The task is to find the biaxial strain in the (001) plane for which the density of Y6ScInN8 (C2/m) equals 6.194 g/cm³, allowing 0.010 g/cm³. Runs are done with PBEsol in VASP 6.6.1. Only -1, 0, +1 and +2 % can be run, and nothing else is available.

The first calculation, at 0 %, comes out at 6.103 g/cm³. As the value is too low and stretching a crystal usually lowers its density, the search moves to -1 %. This gives 6.192 g/cm³. This is close enough to 6.194 g/cm³, so the search ends here, after two runs.